The runs below search for the thickness of a film with (100) faces that gives GaAlN2 (P-4m2) an electron affinity of 3.46 eV, allowing 0.02 eV either way. They were done with r2SCAN in VASP. The settings covered by the runs are 4.7, 7.9, 11 and 14.1 Å. No other settings can be checked with this data.

The first setting tried is 4.7 Å, and the result is 3.75 eV. The search started at one end of the available settings. That first value is too high, so the remaining candidates all lie on one side, and 7.9 Å comes next. Its result is 3.45 eV. Since this falls within the tolerance, the search is complete.